The refractive index of 11 crystals that contain caesium is calculated one by one with PBEsol (VASP 6.6.1) until one reaches 1.700 within 0.020.

Band gap for each candidate, from earlier calculations:

```
candidate,band gap (eV)
Cs2TeICl5 (I4mm),2.090
CsRbPdCl6 (F-43m),1.308
CsRbNa2Be2F8 (P3),6.289
CsRbAg4I6 (Amm2),2.158
Cs2LiGaH6 (P-3m1),1.479
Cs4ClF3 (Pm-3m),4.919
CsB3H3 (Fm-3m),4.115
Cs3As5O9 (P31m),3.050
CsTlP2S6 (Imm2),1.619
Cs2NaInCl6 (Fm-3m),3.090
Cs2IBr (Heusler),4.094
```

Among crystals that contain caesium, those with a larger band gap have mostly had a lower refractive index in earlier results, so the search uses band gap as a guide. Began with CsRbNa2Be2F8, which gives 1.373. To bring the result up, CsB3H3 is calculated next, with a smaller band gap of 4.115 eV. It gives 1.697. This is the crystal sought. Search closed.